### Finding the strain along [110] under uniaxial stress that gives NbRu (P4/mmm) a chosen transverse strain

I want to find the strain along [110] under uniaxial stress at which NbRu (P4/mmm) has a transverse strain of -0.86 %, within 0.09 %. For this I use PBEsol in VASP 6.6.1. The runs I have available cover -2.4, -1.2, +1.2 and +2.4 % and nothing in between.

The first run, at +1.2 %, gives -0.46 %.

I have a value that is too high. Because a crystal that is stretched in one direction usually shrinks across it, the next setting to try is +2.4 %, and it yields -0.91 %.

This is near enough to -0.86 %, and the search is finished.

For exactly -0.86 %, interpolation between the runs gives about +2.27 %.